For Ti3VO8 (C2/m), we look for the share of Ti replaced by Hf that gives a transverse speed of sound of 3.84 km/s within 0.07 km/s, using PET-OMat-S calculations in UPET 0.3.1. The setup permits runs at 0, 33.3, 66.7 and 100 %. No intermediate or further settings enter the calculation.

We begin with a run at 33.3 %. It gives 4.33 km/s.

Too high. A single run gives no direction, so we add a run at 66.7 %, which yields 3.81 km/s.

That meets the tolerance, so no further run is needed.

Exactly 3.84 km/s would follow at about 64.8 %, by interpolation between the runs.